Density of AlCuAg (P3m1) as a function of strain along [0001] under uniaxial stress, and where it meets the target

The question here is at which strain along [0001] under uniaxial stress the density of AlCuAg (P3m1) reaches 7.596 g/cm³, within 0.006 g/cm³. I answered it with PBEsol calculations in VASP. I should say that runs are possible at -2.4, -1.2, 0, +1.2 and +2.4 % and at nothing in between.

At +1.2 %, the first calculation gave 7.511 g/cm³. Up to now the value is too low. It is known that stretching a crystal usually lowers its density. Following that, the search moves on to -1.2 %, where the result is 7.584 g/cm³.

The direction was right, but the step was too small. The next run, at -2.4 %, gave 7.616 g/cm³. So no available setting works here. The results for the neighbouring settings -2.4 % and -1.2 % bracket 7.596 g/cm³, but both miss the tolerance. -1.2 % is the closer one, giving 7.584 g/cm³. If we join the two results with a straight line, it reaches 7.596 g/cm³ at about -1.7 %.